At which volume per atom does the pressure of RuTe (rock salt) come to 2.6 GPa, to within 0.7 GPa? This is answered here by r2SCAN calculations using VASP. Only the settings 19.117, 19.516, 20.312, 20.711 and 21.308 Å³ can be used for runs.

The search is begun at 21.308 Å³, where -7.4 GPa is found. A value that is too low has been obtained up to this point. Given that a smaller volume means a higher pressure, the next run is made at 20.711 Å³. The result is -4.6 GPa. The last two runs, joined by a straight line, put the target at roughly 19.18 Å³. The run is made at 19.117 Å³, the nearest available setting, and gives 5.9 GPa. A straight line through the last two runs reaches the target at about 19.62 Å³. The nearest available setting, 19.516 Å³, gives 2.8 GPa. The result agrees with the target, 2.6 GPa, to within the tolerance. The search is therefore stopped.